Question: at which strain along [100] under uniaxial stress does the mean nearest-neighbour distance of CdHgS2 (Cm) come to 2.5258 Å, within 0.0004 Å? I answer it with Stillinger-Weber calculations in LAMMPS. My choice is limited to -1, -0.5, 0, +0.5 and +1 %.

I start at 0 %. It gives 2.5295 Å. Current result: too high. Because stretching a crystal usually moves its atoms apart, the next setting is -0.5 %. It gives 2.5259 Å. This is close enough to 2.5258 Å. The search ends after two runs.